Target: a density of states near the Fermi level of 0.869 states/eV per atom, with a tolerance of 0.020 states/eV per atom, from a pool of 11 films that contain tungsten. We calculate candidates one by one with PBEsol in the unnamed code.

Earlier calculations give the mean nearest-neighbour distance of each candidate. The table below lists them.

```
candidate       crystal structure                     film  mean nearest-neighbour distance (Å)
W2CO(11-20)                  P3m1                    8.8 Å                                2.006
Zr2WSi2(100)               P4/mbm                   10.0 Å                                2.566
WMo(010)                     Imma                    8.9 Å                                2.652
WP2(110)                     C2/m                    8.7 Å                                2.365
RuWN(100)                  P4/nmm                    4.2 Å                                1.993
WMo2(010)                    C2/m                    8.9 Å                                2.649
CuWO4(001)                   P2/c                    7.5 Å                                1.815
Ta4W(100)                    I4/m                   10.9 Å                                2.722
W2MoSi6(100)                 C2/m                   15.6 Å                                2.561
Ru2W2SeO7(010)                  –  14 Å, Se at the surface                                1.998
WN(11-20)                 WC type                    9.9 Å                                2.134
```

For films that contain tungsten, earlier results point to a pattern: when the mean nearest-neighbour distance is larger, the density of states near the Fermi level is mostly higher as well. We choose candidates with that in mind.

Starting with RuWN(100), we get 0.646 states/eV per atom. Too low, which points to a larger mean nearest-neighbour distance. WP2(110), at 2.365 Å, gives 0.478 states/eV per atom. WP2(110) broke the pattern and moved away from the target. Mean nearest-neighbour distance is only a guide, and we continue the search. Since that is too low, we choose Ta4W(100), with a larger mean nearest-neighbour distance of 2.722 Å, and obtain 1.029 states/eV per atom. Drawing a line through the last two points, the target sits near a mean nearest-neighbour distance of 2.618 Å. WMo2(010) comes closest with 2.649 Å and gives 0.874 states/eV per atom. That is close enough to 0.869 states/eV per atom. This crystal is the answer, and the search took four runs.